**Identifying a crystal with a prescribed minimum direct gap among crystals that contain carbon**

The aim is to identify which of 8 crystals that contain carbon has a minimum direct gap of 4.13 eV, to within 0.08 eV. The minimum direct gap is calculated with HSE06@PBE in GPAW, one candidate at a time. The crystal structures used in these calculations had previously been relaxed with r2SCAN+D3(BJ).

Values of the mean atomic mass, available beforehand for every candidate, are collected in the table below.

```
candidate,structure,mean atomic mass (u)
LiH3CS3,Pna2_1,14.77
TeH3CCl3,P2_1/c,31.12
LiH3Se3C,Pna2_1,32.36
LiH3CO3,Pna2_1,8.75
H6C6Br3N,P2_1/m,20.74
SiC,P6_3/mmc,20.05
Si3GeC2O4,C2,24.49
GeC,P6_3/mmc,42.32
```

Among crystals that contain carbon, a higher mean atomic mass has generally been found to accompany a smaller minimum direct gap in earlier results. The selection of candidates is guided accordingly.

As the first candidate, LiH3CO3 is calculated, yielding a minimum direct gap of 7.35 eV. The result is above the target, which points to a crystal with a higher mean atomic mass. For TeH3CCl3, with a mean atomic mass of 31.12 u, the value obtained is 4.13 eV. This crystal is therefore the one that was sought, and the search ends after two runs.